Which of 10 crystals that contain bismuth has a bulk modulus of 157 GPa, within 5 GPa? Candidates are calculated one at a time with SevenNet-0+D3(BJ) in SevenNet.

The table below gives the mean nearest-neighbour distance of each candidate. All values come from earlier calculations.

```
candidate    structure  mean nearest-neighbour distance (Å)
GaInBi2O6        P-6m2                               2.1069
BiSbBr6             C2                               2.8405
NaSn2BiO6       P4/mmm                               2.1800
La3GdPt4Bi4      P-43m                               2.9316
AlGaBi2O6        P-6m2                               2.0038
Bi4Se3S3          C2/m                               2.8140
Sc3BiO6             R3                               2.0989
ScGa2BiO6           R3                               2.0076
LiTi2BiO6       P4/mmm                               2.0762
Li6LaYBi4         P2/m                               2.8536
```

For crystals that contain bismuth, earlier results link the mean nearest-neighbour distance to the bulk modulus. Those with a larger mean nearest-neighbour distance mostly have a lower bulk modulus. The search makes use of this trend.

The search starts with Li6LaYBi4, which gives 43 GPa. Too low a result calls for a smaller mean nearest-neighbour distance. The candidate Sc3BiO6, at 2.0989 Å, gives 145 GPa. A linear estimate from the last two results places the target near a mean nearest-neighbour distance of 2.0101 Å. The closest remaining candidate is ScGa2BiO6, at 2.0076 Å, which gives 143 GPa. ScGa2BiO6 does not follow the rule of thumb, as its result moved away from the target. Other factors besides the mean nearest-neighbour distance play a role. Since the value is too low, AlGaBi2O6 is taken next for its smaller mean nearest-neighbour distance of 2.0038 Å. The result is 162 GPa. This crystal meets the target within the tolerance. The search is complete.